# Search among crystals of space group R32 for a given minimum direct gap

Task: find, among 11 crystals of space group R32, a crystal whose minimum direct gap is 2.555 eV (tolerance 0.300 eV). Method: G0W0@PBE, program: VASP 6.6.1, one candidate per run. The structures used here are those relaxed with PBE. The candidates, with their known mean atomic mass:

```
candidate   mean atomic mass (u)
RbBe2BO3F2                  22.3
CsBe2BO3F2                  27.5
LaYAl2O6                    37.8
KBe2BO3F2                   17.1
ScGaO3                      32.5
YAlO3                       32.8
SrSc2PbO6                   48.1
LaScAl2O6                   33.4
NaBe2BO3F2                  15.3
YTlO3                       68.3
ZnSnO3                      46.4
```

Among crystals of space group R32, a higher mean atomic mass has mostly gone with a smaller minimum direct gap in earlier results. The search uses this as a guide. The first candidate is SrSc2PbO6. Its minimum direct gap comes out at 0.882 eV. To raise the result, LaYAl2O6 is taken next, with a lower mean atomic mass of 37.8 u. It gives 6.970 eV. A straight line through the last two results puts the target at a mean atomic mass of about 45.3 u. Of the remaining candidates, ZnSnO3 comes nearest (46.4 u). It gives 2.489 eV. The result is within the tolerance, so this is the crystal that was looked for.